### Locating the share of Re replaced by Fe that yields the required shear modulus in TiRe (CsCl type)

This entry records a search for the share of Re replaced by Fe that brings the shear modulus of TiRe (CsCl type) to 88.86 GPa, with a tolerance of 0.80 GPa. Each run uses PET-OMAD-S in UPET. Runs can be carried out at 0, 25, 50, 75 and 100 %, and nowhere in between.

Starting at 50 %, the result is 79.35 GPa.

Too low, but with only one point the direction is unclear. A second run at 0 % gives 72.30 GPa.

The last step went the wrong way, so the next run is at 75 %, on the other side. It gives 86.00 GPa.

A linear estimate from the last two runs puts the target at roughly 91 %. The closest setting available is 100 %, and it gives 88.77 GPa.

This meets the target within the tolerance, so the search is complete after four runs.